Using PBE+D3 in SIESTA 5.4.2, runs at several settings of the pressure are made until the minimum direct gap of Ga4As3P (Pm) lies within 0.01 eV of 0.99 eV. The structures used here had been relaxed with PBEsol in a previous step. Calculations are available only at 0, 0.5, 1, 1.5 and 2 GPa.

The search begins at 0 GPa, with a result of 0.89 eV. The first run sat at the limit of the available settings and fell short of the target. The next run, with 1 GPa, gives 0.96 eV. A straight line through the two latest runs meets the target at roughly 1.43 GPa. The next run is therefore at 1.5 GPa, the nearest available setting, giving 0.99 eV. The result lies within the tolerance, so the search stops here.